For SnSe2 (CdI2 type), we look for the number of layers that gives a band gap of 0.54 eV, to within 0.02 eV. Each run is an LDA calculation in CP2K. Only the settings 1, 2, 3 and 5 layers are open to calculation, and no values in between can be tried.

Our first calculation is made at 5 layers. It gives 0.37 eV. Starting at an end of the range gave a value that was too low. That leaves a single direction to search in, and the next choice is 3 layers. It yields 0.54 eV. That is close enough to the target of 0.54 eV, so we stop.